# Search for a given longitudinal speed of sound among crystals that contain chromium

Which of 13 crystals that contain chromium has a longitudinal speed of sound of 6.637 km/s, within a tolerance of 0.100 km/s? To answer this, the longitudinal speed of sound is computed for each candidate in turn with PBE in VASP.

The table below lists the mean nearest-neighbour distance of every candidate, taken from earlier calculations.

| candidate | structure | mean nearest-neighbour distance (Å) |
|---|---|---|
| TaCrO4 | Cmmm | 1.996 |
| CrMo3 | Fm-3m | 2.680 |
| HfCrN2 | P4/mmm | 2.185 |
| TaCrC2 | P4/mmm | 2.168 |
| CrSi2 | I4/mmm | 2.470 |
| CrN | rock salt | 2.073 |
| CrSi2 | P6_422 | 2.472 |
| LiCrRu2 | Heusler | 2.523 |
| CrW | Cmmm | 2.605 |
| Hf3CrN4 | Pm-3m | 2.240 |
| CrFeO3 | R3c | 1.949 |
| Cr3Mo | Fm-3m | 2.543 |
| TaCr | Cmmm | 2.616 |

For crystals that contain chromium, the longitudinal speed of sound has been found in most cases to decrease as the mean nearest-neighbour distance increases, which informs the selection of the next candidate. The initial candidate, TaCr, gives a value of 4.907 km/s. Because this value is below the target, the next calculation concerns Hf3CrN4, whose mean nearest-neighbour distance is smaller, at 2.240 Å. It returns 6.265 km/s. A straight line through the last two results places the target at a mean nearest-neighbour distance of about 2.137 Å. Among the remaining candidates, TaCrC2 comes nearest, with 2.168 Å, and gives 7.067 km/s. Joining the last two results by a straight line indicates a mean nearest-neighbour distance of roughly 2.207 Å for the target. The nearest remaining candidate is HfCrN2 (2.185 Å), which gives 6.677 km/s. The value lies within the tolerance of the target, and the crystal sought has been identified after four runs.